### Searching crystals of three elements for a crystal with a wanted volume per atom

This search covers 10 crystals of three elements and targets a volume per atom of 16.01 Å³ within 0.30 Å³. The volume per atom is calculated for each candidate in turn, with LDA in GPAW 26.7.0.

We list the known mean atomic mass for each candidate here.

| candidate | mean atomic mass (u) |
|---|---|
| Li2AlAg (F-43m) | 37.2 |
| NbGe2B (P3m1) | 62.2 |
| LuPdSb (half-Heusler) | 134.4 |
| In2CdS4 (spinel) | 67.2 |
| ZrSiC2 (P3m1) | 35.8 |
| Ge2SeS (R-3m) | 64.1 |
| LiLaGa3 (I-4m2) | 71.0 |
| ZrHfAl (Ima2) | 98.9 |
| YScO3 (P6_3/mmc) | 36.4 |
| Mg3ZnO4 (P-43m) | 25.3 |

Since earlier results for crystals of three elements mostly pair a higher mean atomic mass with a larger volume per atom, we choose candidates accordingly.

The first candidate is LuPdSb, with a volume per atom of 21.50 Å³. To bring the value down, the search moves to a lower mean atomic mass and takes ZrHfAl (98.9 u), which gives 19.49 Å³. By a linear estimate the target lies at a mean atomic mass of about 37.4 u. Li2AlAg (37.2 u) is the nearest candidate left and gives 14.52 Å³. The last two results point, on a straight line, to a mean atomic mass of about 55.7 u. The nearest remaining crystal is NbGe2B, with 62.2 u, giving 16.21 Å³. This crystal is the one we were looking for, and the search ends here after four runs.